To find the biaxial strain in the (001) plane at which the density of Ti2BrN2Cl (Pmm2) comes to 3.889 g/cm³, give or take 0.007 g/cm³, I did a series of PBE+D3(BJ) runs in GPAW. I have -1.5, -0.75, 0, +0.75 and +1.5 % to choose from when setting up runs, and nothing in between.

I started at 0 %, which gives 3.834 g/cm³. The result so far is too low. Since stretching a crystal usually lowers its density, I moved to −0.75 %, which gives 3.868 g/cm³. By a straight line through the two latest results the target lies at about −1.21 %. At −1.5 %, the closest available, I get 3.902 g/cm³. No available setting hits the target. The results for −1.5 % and −0.75 % bracket 3.889 g/cm³, yet both miss the tolerance. I note −1.5 % as the closest, at 3.902 g/cm³, and a linear interpolation puts the target at roughly −1.21 %.